At what share of Lu replaced by Sc does the mean nearest-neighbour distance of Lu8Te (P-62m) reach 3.2234 Å, within 0.0080 Å? Calculations with SevenNet-0 in SevenNet answer the question. The calculations could be run only at 0, 37.5, 62.5, 87.5 and 100 %.

The first run, at 37.5 %, gives 3.1542 Å. That is too low. A single run does not show which way to go, so a second run follows at 87.5 %. It gives 3.0762 Å. The last step went the wrong way. So the next run is at 0 %, on the other side. It gives 3.2219 Å. This meets the target closely enough, and the search ends.